# Which of the crystals of space group Pm has the band gap I need

This page records a search among 13 crystals of space group Pm for a band gap of 4.47 eV (tolerance 0.10 eV). Calculations were done one by one with HSE06@PBE in GPAW. I used structures that had already been relaxed with LDA. This table gives the mean atomic mass of each candidate, known before the search.

```
candidate      mean atomic mass (u)
HfSi2N4                        41.5
Na2H2SeO                       23.8
Zn5Cd2HgS8                     63.0
Zn8Cd2TeSe4S5                  67.6
MgZn2CdO4                      41.4
Ge2SiN4                        32.8
YAlGa2P4                       47.4
SnH5CIBr2N2                    37.5
YAlGa2As4                      69.4
Sr4ICl7                        60.5
YAlGa2N4                       38.9
Ga3InAs3P                      72.5
HfSi5N8                        30.8
```

Earlier results for crystals of space group Pm show that those with a higher mean atomic mass mostly have a smaller band gap. I used this to guide the choice.

First candidate: MgZn2CdO4, with 2.40 eV. Since the result is below the target, I picked HfSi5N8, with a lower mean atomic mass of 30.8 u. Its result is 4.44 eV. This crystal fits the target within the tolerance, and I stopped the search after two runs.